Sought is the crystal among 9 crystals of two elements with a shear modulus of 176.83 GPa, within 5.00 GPa. The shear modulus is calculated one candidate at a time with revPBE in VASP 6.6.1. The table below lists the mean nearest-neighbour distance of every candidate, as obtained in earlier calculations.

| candidate | mean nearest-neighbour distance (Å) |
|---|---|
| TiN (rock salt) | 2.1361 |
| TaZn2 (cubic Laves) | 2.6742 |
| ZrC (rock salt) | 2.3637 |
| HfZn2 (cubic Laves) | 2.7683 |
| CoSi2 (fluorite) | 2.3284 |
| ZrN (rock salt) | 2.3066 |
| TiC (rock salt) | 2.1777 |
| ScN (rock salt) | 2.2715 |
| VC (rock salt) | 2.0893 |

The choice is guided by a trend seen in earlier results for crystals of two elements: as the mean nearest-neighbour distance rises, the shear modulus mostly falls. First, CoSi2 is calculated. Its shear modulus is 64.50 GPa. Since the value is too low, VC is calculated next for its smaller mean nearest-neighbour distance of 2.0893 Å. The result is 207.85 GPa. A straight line through the last two results puts the target at a mean nearest-neighbour distance of about 2.1410 Å. TiN comes nearest among those left (2.1361 Å) and gives 182.25 GPa. A straight line through the last two points meets the target at a mean nearest-neighbour distance of about 2.1460 Å. The nearest remaining crystal is TiC (2.1777 Å), which gives 173.34 GPa. With four runs made in total, this crystal is identified as the one sought.